Which of 10 crystals of space group I-4m2 has an elastic constant C44 of 28.40 GPa, within 5.00 GPa? The elastic constant C44 is calculated for one candidate at a time. The calculations use r2SCAN in the unnamed code. For each candidate, the mean nearest-neighbour distance has already been calculated. The values are collected below.

| candidate | mean nearest-neighbour distance (Å) |
|---|---|
| AlGa2As3 | 2.45 |
| SrNiWAs2 | 2.62 |
| Si2Ge3C | 2.24 |
| LiIn2BiS2 | 2.56 |
| HfTi2TaN4 | 2.16 |
| Mg2Cd3S5 | 2.49 |
| AlGa2N3 | 1.92 |
| LuNbGe2O8 | 1.81 |
| ZrHf2TaN4 | 2.24 |
| Zr2HfTiN4 | 2.22 |

Among crystals of space group I-4m2, a larger mean nearest-neighbour distance mostly goes with a lower elastic constant C44. Earlier results show this. We use it to pick the next candidate.

The search begins with ZrHf2TaN4. The elastic constant C44 is 112.69 GPa.

That is too high. So the next crystal should have a larger mean nearest-neighbour distance. The choice is SrNiWAs2, with a mean nearest-neighbour distance of 2.62 Å. It gives 16.66 GPa.

The last two results define a straight line. That line meets the target at a mean nearest-neighbour distance near 2.57 Å. So LiIn2BiS2 is next, at 2.56 Å. It yields 21.19 GPa.

A straight line through the last two results puts the target at a mean nearest-neighbour distance of about 2.46 Å. Among the crystals left, AlGa2As3 comes nearest, at 2.45 Å. It gives 59.25 GPa.

Draw a straight line through the last two results. It reaches the target near a mean nearest-neighbour distance of 2.54 Å. The closest remaining candidate is Mg2Cd3S5, with 2.49 Å. Its result is 27.72 GPa.

This crystal meets the target of 28.40 GPa. The search is complete.